We determine at what pressure the density of Hf3Nb2N5 (R-3m) comes to 12.20 g/cm³ within a tolerance of 0.02 g/cm³. The calculations are carried out with PBEsol in VASP. Within the present set of calculations, the setting can take only the values 0, 3, 6 and 12 GPa, and values in between are not accessible.

A first calculation at 0 GPa gives a value of 11.97 g/cm³. As the current result is too low and pressure raises the density, the search continues on the side this indicates, with 6 GPa. That run gives 12.20 g/cm³. That is close enough to the target, so the search stops at this point, having taken two runs.